The target is a mean nearest-neighbour distance of 2.0134 Å for GeC (wurtzite), with a tolerance of 0.0002 Å. The setting varied is the biaxial strain in the (0001) plane. Each run uses GFN1-xTB in tblite. Calculations are available only at -1, 0, +1 and +2 %.

The starting point is 0 %. There the value is 2.0044 Å.

A result that is too low calls for a change of setting. The change is chosen because stretching a crystal usually moves its atoms apart. +1 % is taken next. It yields 2.0127 Å.

The direction is right, the step too short. The next setting is +2 %. It yields 2.0133 Å.

The result matches the target of 2.0134 Å within the tolerance. No further run is needed.

The table below lists all runs described above, in the order in which they were made.

| strain (%) | mean nearest-neighbour distance (Å) |
|---|---|
| 0 | 2.0044 |
| 1 | 2.0127 |
| 2 | 2.0133 |